Matching a required electron affinity within a set of films that contain aluminium

This record covers a search among 11 films that contain aluminium for an electron affinity of 3.97 eV within 0.03 eV. The electron affinity of each candidate was calculated individually, using r2SCAN in GPAW. Previously calculated band gaps of the candidates are listed below.

| candidate | crystal structure | film | band gap (eV) |
|---|---|---|---|
| Al2CuAsSe2(100) | I-4m2 | 3.9 Å | 1.2 |
| Al2GaAs3(010) | Imm2 | 18.3 Å | 1.3 |
| Al2GaBi3(010) | Imm2 | 13.5 Å | 0.3 |
| AlGa4As5(100) | Imm2 | 6.0 Å | 0.6 |
| AlGaBAs3(11-20) | P3m1 | 3.8 Å | 1.9 |
| Al2Ga3Sb5(100) | Imm2 | 8.7 Å | 1.0 |
| Ga3AlAs4(11-20) | P3m1 | 6.0 Å | 1.2 |
| InAlN2(11-20) | P3m1 | 8.3 Å | 1.1 |
| AlInBSb3(010) | Cm | 8.3 Å | 0.5 |
| AlN(110) | zinc blende | 7.7 Å | 2.8 |
| Al2InAs3(11-20) | P3m1 | 8.2 Å | 1.5 |

For films that contain aluminium, earlier results indicated that the electron affinity was mostly smaller where the band gap was larger. The search made use of this.

The initial candidate, Al2GaBi3(010), yielded an electron affinity of 4.07 eV. Since the value exceeded the target, AlGa4As5(100) was chosen for its larger band gap of 0.6 eV. The result was 4.79 eV. The rule of thumb failed for AlGa4As5(100), whose result moved further from the target. The band gap was clearly not the only influence, and the search proceeded. With the result too high, the search moved to a larger band gap: AlGaBAs3(11-20) (1.9 eV), which gave 3.81 eV. The last two results, joined by a straight line, indicated a band gap of roughly 1.7 eV. The next candidate was Al2InAs3(11-20) (1.5 eV), giving 3.96 eV. This crystal matched the requirement, and the search ended after four runs.